We look for the strain along [110] under uniaxial stress at which the density of V5SiB2 (I4/mcm) reaches 5.629 g/cm³ within 0.006 g/cm³, and answer this with PBE calculations in the unnamed plane-wave code. The available settings are -2, -1, 0, +1 and +2 %, and no others.

Our first run uses -1 % and returns 5.662 g/cm³. The current result is too high. It is known that stretching a crystal usually lowers its density. The search accordingly steps to +1 %, where the value becomes 5.598 g/cm³.

Drawing a straight line through the last two results, we expect the target at about 0.0 %. The nearest setting, 0 %, yields 5.630 g/cm³. The value falls within the tolerance, and the search concludes here.